# Finding the pressure that gives SiGe2C (P3m1) a target change in volume per atom

I look for the pressure at which the change in volume per atom of SiGe2C (P3m1) comes to -6.2 %, within 0.8 %, using PBE in VASP. The available settings are 4, 8, 12 and 16 GPa, and I have no runs between them.

Starting at 12 GPa, I get -11.5 %. That is too low, and from one run I cannot tell which way to go, so I make a second run at 16 GPa. It gives -14.2 %. A straight line through the last two runs reaches the target at about 4.1 GPa. The nearest available setting is 4 GPa, which gives -4.6 %. The target lies between the results at 4 GPa and 12 GPa, so I try 8 GPa, which lies between them. It gives -8.4 %. No setting meets the tolerance. The target of -6.2 % lies between the results for 4 GPa and 8 GPa, which are neighbours, but neither is close enough. The closest is 4 GPa with -4.6 %, and a straight line between the two results reaches the target at about 5.7 GPa.